Ga2InB3N6 (P3m1), density. Want 5.675 g/cm³, within 0.005 g/cm³. Will scan pressure. PET-MAD-S 1.6 calculations in UPET 0.3.1. We can compute at 0, 1.5, 3 and 4.5 GPa and at no other settings.

Started at 3 GPa. Result: 5.641 g/cm³.

The result is too low. From physics, pressure raises the density. So the search goes to 4.5 GPa. It gives 5.677 g/cm³.

This meets the target of 5.675 g/cm³. Done after two runs.